# Which of the crystals of space group Amm2 that contain sulfur has the wanted Young's modulus

Among 12 crystals of space group Amm2 that contain sulfur, a crystal with a Young's modulus of 75 GPa, within 2 GPa, is sought. Each Young's modulus comes from a Stillinger-Weber calculation in LAMMPS 22 Jul 2025, done one candidate after another. The table below lists the volume per atom of each candidate, taken from earlier calculations.

| candidate | volume per atom (Å³) |
|---|---|
| ZnCd2HgS4 | 23.6 |
| ZnCd3TeSe2S | 27.0 |
| Hg8Te6SeS | 31.8 |
| ZnCd3Te3S | 29.9 |
| Zn2Cd2TeSeS2 | 25.1 |
| Hg4TeSeS2 | 27.8 |
| ZnCd3SeS3 | 24.3 |
| CdHg3TeSeS2 | 27.8 |
| ZnHg3TeSe2S | 27.0 |
| Zn3CdTe2SeS | 26.1 |
| Zn4TeSe2S | 23.6 |
| ZnCdHg2S4 | 23.7 |

The choice is guided by earlier results for crystals of space group Amm2 that contain sulfur: those with a larger volume per atom mostly have a lower Young's modulus.

The first candidate is Zn3CdTe2SeS, with a Young's modulus of 78 GPa.

Since the result is too high, ZnCd3TeSe2S is chosen for its larger volume per atom (27.0 Å³). It gives 75 GPa.

This matches the target of 75 GPa within the tolerance, and after two runs the crystal sought has been found.